**Matching a desired formation energy within crystals that contain lanthanum**

From a pool of 10 crystals that contain lanthanum, one candidate at a time is calculated with PBEsol in VASP 6.6.1, with the goal of finding a formation energy of -2.83 eV/atom to within 0.10 eV/atom.

The mean atomic mass, already known for every candidate, is listed below.

| candidate | mean atomic mass (u) |
|---|---|
| LaTiAlSnO6 (F-43m) | 42.85 |
| LaPd (Cmcm) | 122.66 |
| LaYRu6Sn4 (P6/mmm) | 109.09 |
| LaMn4Ga8 (I4/mmm) | 70.50 |
| LaLu3S4 (Pm-3m) | 99.01 |
| La3ScC (Pm-3m) | 94.74 |
| LaTa3Pb3O12 (R3m) | 78.70 |
| LaLuTaNbO8 (P2) | 59.64 |
| La2YAl3O9 (Cmmm) | 39.44 |
| LaY2Al3O9 (Cm) | 36.11 |

For crystals that contain lanthanum, earlier data suggest that the formation energy is mostly higher where the mean atomic mass is higher, which is used to direct the search.

1. The search starts with LaYRu6Sn4, yielding -0.13 eV/atom.
2. As this exceeds the target, a crystal with a lower mean atomic mass is chosen next: LaTiAlSnO6, with 42.85 u, which gives -2.88 eV/atom.

The target is reproduced within the tolerance, and this crystal is accordingly selected.